Crystals of two elements: selection by transverse speed of sound

This report covers a search among 12 crystals of two elements for a transverse speed of sound of 1.56 km/s within 0.10 km/s. Each candidate is calculated separately with PET-OMat-S in UPET 0.3.1. The volume per atom of each candidate is known from earlier calculations and is listed below.

| candidate | structure | volume per atom (Å³) |
|---|---|---|
| SiC4 | R-3m | 7.647 |
| Al3Cu | C2/m | 15.003 |
| In4Ni | I4_1/a | 23.303 |
| WB | I4_1/amd | 10.504 |
| YB6 | Pm-3m | 9.837 |
| Co4Ru | C2/m | 11.513 |
| CoSn | CsCl type | 15.699 |
| CrCo3 | R-3m | 10.837 |
| OsO3 | ReO3 type | 13.421 |
| AlTe | rock salt | 25.133 |
| Nb3W5 | R32 | 17.268 |
| Nb15In | Pm-3m | 18.544 |

The choice of candidates follows a trend seen earlier for crystals of two elements. Where the volume per atom is larger, the transverse speed of sound is mostly lower.

The search begins with YB6, for which the result is 4.24 km/s. Too high. Moving to a larger volume per atom, Nb3W5 (17.268 Å³) is calculated and yields 2.21 km/s. A straight line through the two latest points meets the target near a volume per atom of 19.647 Å³, so Nb15In (18.544 Å³) is chosen. Result: 1.50 km/s. This is the crystal that was looked for, and the search ends.